**Matching a target density of states near the Fermi level within crystals that contain zirconium**

The aim is to find, among 15 crystals that contain zirconium, a crystal whose density of states near the Fermi level is within 0.03 states/eV per atom of 0.76 states/eV per atom. Each candidate is calculated in turn with PBEsol in FLEUR MaX-R8.1. All crystal structures were relaxed beforehand with LDA. For all candidates, the mean atomic mass is known beforehand and listed below.

| candidate | structure | mean atomic mass (u) |
|---|---|---|
| ZrRu2MoN2 | P4mm | 69.6 |
| ZrN | NiAs type | 52.6 |
| ZrAgIr4 | F-43m | 161.3 |
| ZrTiN2 | R-3m | 41.8 |
| Zr6MnTe2 | P-62m | 95.3 |
| ZrTiSiGe | Pm | 60.0 |
| ZrTa3Si4 | Pmm2 | 93.3 |
| ZrS | P4/nmm | 61.6 |
| ZrGaIr4 | F-43m | 155.0 |
| ZrTiGe2 | Amm2 | 71.1 |
| ScZrInCo2 | Cmmm | 73.8 |
| ZrVSi2 | Pmn2_1 | 49.6 |
| Zr5Te2Se2 | C2/m | 96.6 |
| ScZr2C3 | I4/mmm | 43.9 |
| ZrClF | P6_3/mmc | 48.6 |

The choice uses the trend found earlier for crystals that contain zirconium: a higher mean atomic mass mostly comes with a higher density of states near the Fermi level.

1. First, ZrVSi2 is calculated, giving 0.64 states/eV per atom.
2. Being too low, the result calls for a higher mean atomic mass. ZrS, with 61.6 u, gives 0.65 states/eV per atom.
3. Too low. The next candidate has a higher mean atomic mass: ScZrInCo2, at 73.8 u, gives 0.99 states/eV per atom.
4. The straight line through the last two results reaches the target near a mean atomic mass of 65.5 u. The nearest candidate left is ZrRu2MoN2 (69.6 u), with 0.77 states/eV per atom.

This crystal matches the target of 0.76 states/eV per atom within tolerance and is the one sought, found after four runs.